The question here concerns Ba4SrZr5O15 (Cmmm): for what biaxial strain in the (001) plane is its mean nearest-neighbour distance equal to 2.290 Å, within 0.001 Å? I address it with PBE, as implemented in the unnamed plane-wave code. The available data are limited to the settings 0, +0.75, +1.5 and +2.25 %.

The first run, at 0 %, gives 2.276 Å. The value so far is too low. Since stretching a crystal usually moves its atoms apart, I move to +0.75 %, which gives 2.284 Å. From the last two runs, a linear estimate puts the target at roughly +1.31 %. At +1.5 %, the nearest available setting, the result is 2.289 Å. This meets the target of 2.290 Å within the tolerance, which concludes the search.